### Tuning the strain normal to the plane of Si2SnC3 (I-4m2) by biaxial strain in the (001) plane

Question: at which biaxial strain in the (001) plane does the strain normal to the plane of Si2SnC3 (I-4m2) reach −0.788 %, within 0.200 %? Calculations with LDA in CP2K are used to answer it. Runs are available only at -2.4, -1.2, +1.2 and +2.4 %.

Starting at −2.4 % yields 1.776 %. At this stage the value is too high. Given that a crystal that is stretched in a plane usually gets thinner across it, +1.2 % is the setting to try. It returns −0.919 %. Since this is within tolerance, the search ends after two runs.